I wanted to find which of 11 crystals that contain antimony has a minimum direct gap of 1.6 eV, within 0.1 eV, calculating the minimum direct gap for one candidate at a time with TASK in VASP. All structures used here had first been relaxed with r2SCAN.

I list the candidates with their mean atomic mass, which was available before the search.

```
candidate    structure  mean atomic mass (u)
AlCdSbS            R3m                 73.30
AlIn2SbP2         P3m1                 73.39
B6Sb5P            P31m                 58.72
GaIn2Sb3         I-4m2                110.77
GaIn2SbAs2       I-4m2                 95.16
AlHgSbS            R3m                 95.35
SrMg2Sb2         P-3m1                 75.95
AlGa4In3Sb8         Pm                101.53
SrCaSb          I4/mmm                 83.15
AlGa2Sb3          P3m1                 88.62
Al5GaSb6          P3m1                 77.93
```

I guide the choice by a trend seen in earlier results for crystals that contain antimony: those with a higher mean atomic mass mostly have a smaller minimum direct gap.

I began with AlCdSbS, whose minimum direct gap I calculated as 1.4 eV.

Since the value falls short of the target, I took B6Sb5P, whose mean atomic mass is lower at 58.72 u. The result was 1.6 eV.

This is the crystal the search was meant to find, and no further candidates need checking.